### Choice of a crystal with a prescribed work function from films with (0001) faces

I searched 10 films with (0001) faces for a work function of 4.861 eV within 0.050 eV. The work function of each candidate was computed individually with PBEsol in VASP. I list below the mean nearest-neighbour distance of the candidates, as known from earlier calculations.

<table>
<tr><th>candidate</th><th>crystal structure</th><th>film</th><th>mean nearest-neighbour distance (Å)</th></tr>
<tr><td>In2Ni2Si(0001)</td><td>–</td><td>11 Å, Si at the surface</td><td>2.48</td></tr>
<tr><td>Cu3Sn(0001)</td><td>P6_3/mmc</td><td>6.4 Å</td><td>2.62</td></tr>
<tr><td>TiNi3(0001)</td><td>P6_3/mmc</td><td>18.5 Å</td><td>2.46</td></tr>
<tr><td>AlRh3(0001)</td><td>P6_3/mmc</td><td>8.6 Å</td><td>2.61</td></tr>
<tr><td>InCu3O2(0001)</td><td>R-3m</td><td>9.7 Å</td><td>1.92</td></tr>
<tr><td>Zr3C2(0001)</td><td>R-3c</td><td>8.0 Å</td><td>2.24</td></tr>
<tr><td>Co2Rh3(0001)</td><td>–</td><td>11 Å, Co at the surface</td><td>2.53</td></tr>
<tr><td>NaBi3(0001)</td><td>P6_3/mmc</td><td>8.4 Å</td><td>3.37</td></tr>
<tr><td>Ti(0001)</td><td>hcp</td><td>4.6 Å</td><td>2.62</td></tr>
<tr><td>Li(0001)</td><td>R-3m</td><td>22.3 Å</td><td>3.01</td></tr>
</table>

For films with (0001) faces, earlier results indicate that the work function is mostly smaller where the mean nearest-neighbour distance is larger. I chose the candidates accordingly.

I began with TiNi3(0001), which gave 5.087 eV. With the result too high, a larger mean nearest-neighbour distance was called for, and AlRh3(0001) (2.61 Å) came next, giving 4.871 eV. This crystal is the one that was sought, and the search ended after two runs.